**A screen of zirconium-doped crystals by change in volume per atom**

This brief searches 9 zirconium-doped crystals for one whose change in volume per atom is -0.75 %, to within 0.02 %. Each candidate is calculated in turn with PBE+D3(BJ), using VASP.

For each candidate, the distance to the site's neighbours is already available from earlier calculations.

```
candidate     crystal structure                                                                defect  mean distance to neighbours (Å)
HfSe2                 CdI2 type  Zr-doped, −1.5% biaxial strain in the (0001) plane, cell of 27 atoms                             2.67
PtSnSe4                   P-3m1                                            Zr-doped, cell of 24 atoms                             2.69
KNbCl6                     P2_1                                            Zr-doped, cell of 32 atoms                             2.47
HfIN                       R-3m                                            Zr-doped, cell of 24 atoms                             2.17
HfSnS4                    P-3m1                                            Zr-doped, cell of 24 atoms                             2.56
Bi2Sb2Te3Se3                R3m                                            Zr-doped, cell of 30 atoms                             2.74
Hf3SeS5                    P3m1                                            Zr-doped, cell of 36 atoms                             2.56
HfSeS                      P2/m     Zr-doped, −3% biaxial strain in the (100) plane, cell of 24 atoms                             2.58
HfSnSe2S2                  P3m1                                            Zr-doped, cell of 24 atoms                             2.65
```

Within zirconium-doped crystals, those with a larger distance to the site's neighbours have mostly shown a smaller change in volume per atom in earlier results, and this guides the search.

First in line is Zr-doped HfSeS, with a calculated value of -0.04 %.

The result lies above the target. The next candidate therefore has a larger distance to the site's neighbours: Zr-doped Bi2Sb2Te3Se3, at 2.74 Å, which gives -0.76 %.

This crystal is the one that was looked for, and the search ends here.